Finding a crystal with a chosen lattice parameter a among crystals of space group P1 that contain oxygen

Using CP2K 2026.2 with LDA, I determine which of 8 crystals of space group P1 that contain oxygen has a lattice parameter a of 4.921 Å, to within 0.050 Å, by calculating one candidate after another. I use the known mean atomic mass of each candidate, given in this table:

| candidate | mean atomic mass (u) |
|---|---|
| Si3GeN4O2 | 24 |
| Na2ZnSnO4 | 37 |
| ScTiInSiO7 | 32 |
| SiGe3N4O2 | 33 |
| ScInSiSnO7 | 38 |
| ScInSiGeO7 | 34 |
| MgZn2CdO4 | 41 |
| ZrSi2GeN4O2 | 31 |

Among crystals of space group P1 that contain oxygen, a higher mean atomic mass has mostly gone with a larger lattice parameter a in earlier results. I let this guide my choice.

My first calculation is for Na2ZnSnO4. It gives 6.194 Å. The last value is too high. I continue with ZrSi2GeN4O2, whose mean atomic mass of 31 u is lower, and get 5.085 Å. Too high. The next candidate has a lower mean atomic mass: Si3GeN4O2 (24 u). The result is 4.873 Å. This is the crystal sought. The search is complete.